Screening films with (11-20) faces for a target ionisation energy

Among 11 films with (11-20) faces, we seek one with an ionisation energy of 5.9 eV (within 0.1 eV). Candidates are calculated singly, with r2SCAN in the unnamed plane-wave code, until one meets this.

Previous calculations provide the band gap of each candidate, and the table below gathers them together.

| candidate | crystal structure | film | band gap (eV) |
|---|---|---|---|
| Hg3TeS2(11-20) | P3m1 | 6.6 Å | 1.05 |
| MgZnCdP2(11-20) | – | 8 Å, Cd at the surface | 0.69 |
| AlBN2(11-20) | R3m | 8.5 Å | 3.02 |
| CuInS2(11-20) | P6_3/mmc | 9.8 Å | 1.32 |
| Zn2Cd2SeS3(11-20) | R3m | 10.0 Å | 2.13 |
| InN(11-20) | wurtzite | 10.7 Å | 0.53 |
| Zn6Cd2S7O(11-20) | – | 8 Å, O at the surface | 2.41 |
| In3AsP2(11-20) | P3m1 | 10.5 Å | 1.28 |
| Ga2AsP(11-20) | R3m | 5.9 Å | 0.59 |
| LuGaO3(11-20) | R3c | 8.1 Å | 3.10 |
| In5Sb2AsP2(11-20) | R3m | 6.5 Å | 0.70 |

Within films with (11-20) faces, earlier calculations suggest that a larger band gap usually comes with a higher ionisation energy. That tendency guides which candidate is tried next.

We start with InN(11-20). Its ionisation energy is 5.4 eV.

That is too low, so the next candidate is a crystal with a larger band gap: CuInS2(11-20), whose band gap is 1.32 eV. It gives 5.6 eV.

Assuming a straight line through the last two results gives an estimated band gap of 2.51 eV. Of the candidates still open, Zn6Cd2S7O(11-20), with 2.41 eV, is closest. It gives 6.2 eV.

From the last two results, a straight line suggests a band gap of about 1.87 eV. The remaining candidate closest to this is Zn2Cd2SeS3(11-20) (2.13 eV), giving 6.1 eV.

At this point the search stops. To fit, a crystal would need a band gap somewhere between 1.32 eV and 2.13 eV, as the rule behind the search and the values obtained so far suggest. None of the untried candidates has a band gap in that interval. The nearest value was 6.1 eV, for Zn2Cd2SeS3(11-20).